There are 11 crystals of four elements to choose from, and the aim is a bulk modulus of 72.2 GPa, within 2.0 GPa. Each candidate's bulk modulus is computed separately at the PBE+D3 level in CP2K 2026.2.

Earlier calculations give the formation energy of each candidate, as listed in the table below.

```
candidate            formation energy (eV/atom)
Cd3Bi2S2Cl8 (C2/m)                      -0.9848
InBiSb6Te12 (Pm)                        -0.1698
BaLi4Se2I2 (P4/mmm)                     -1.4455
Li4PbSe2I2 (P4/mmm)                     -1.1027
Ba2Ag2BiP (P-6m2)                       -0.6636
Al2Ga3Sb3N2 (Imm2)                      -0.1268
Sr2Zn4InTl (R-3m)                       -0.1932
Cd4Hg2Se5S (P3m1)                       -0.4704
Al3InSb2As2 (Pmm2)                      -0.2585
LiIn2AgTe4 (I-4)                        -0.5543
AlGaIn2S6 (R3)                          -0.8039
```

The choice is guided by earlier results for crystals of four elements, in which the bulk modulus is mostly higher where the formation energy is higher. For BaLi4Se2I2, the first crystal calculated, the bulk modulus is 23.4 GPa. The next candidate, Sr2Zn4InTl, has a higher formation energy, namely -0.1932 eV/atom, since the last result was too low. Its value is 35.4 GPa. The value lies below the target, and Al2Ga3Sb3N2, whose formation energy of -0.1268 eV/atom is higher, is tried next. The result is 71.6 GPa. This is the crystal that was sought, and the search ends after three runs.